Which of 8 crystals that contain antimony has an effective electron mass of 0.29 mₑ, within 0.01 mₑ? We calculate the effective electron mass for one candidate at a time, with HSE06 in VASP 6.6.1.

Known minimum direct gap of the candidates, from earlier calculations:

```
candidate,structure,minimum direct gap (eV)
RbGaSbH,P3m1,1.38
AlIn6Sb7,R3,0.56
Ba2BiSbO6,R-3,4.00
MgGeSb2,I-42d,0.94
Sr2MgSb2,Cmc2_1,1.67
Al2SbAs,P3m1,0.99
GaCdSbSe,R3m,0.89
TiIrSb,half-Heusler,2.60
```

For crystals that contain antimony, earlier results link a larger minimum direct gap mostly to a larger effective electron mass. The next candidate is chosen accordingly.

We start with Al2SbAs. Its effective electron mass comes out as 0.13 mₑ.

Below target. The next candidate, Sr2MgSb2, has a larger minimum direct gap of 1.67 eV and gives 0.29 mₑ.

That matches the target of 0.29 mₑ, so this crystal is the one sought. The search ends after two runs.